# Which value of the shear strain between [100] and [001] gives Al2Rh (P4/mmm) the required maximum zone-centre phonon frequency without LO shift

In this exercise we ask at which shear strain between [100] and [001] the maximum zone-centre phonon frequency without LO shift of Al2Rh (P4/mmm) reaches 363.60 cm⁻¹, within 1.00 cm⁻¹. We answer it with PBE calculations in CP2K 2026.2. Only the settings 0, +2.25, +4.5 and +6.75 % are open to us, so we work with these.

Run one is at 0 % and yields 354.36 cm⁻¹. We began at one end of the range and got a value below the target. The search can only continue in one direction now. Trying +2.25 % gives 356.87 cm⁻¹. From the last two results, a straight line suggests about +8.3 %. So we try +6.75 %, the nearest available setting. The result is 375.61 cm⁻¹. Using a linear estimate through the last two points gives about +3.9 %. The nearest setting is +4.5 %, and there the value is 364.27 cm⁻¹. That is close enough to the target of 363.60 cm⁻¹, and we can stop.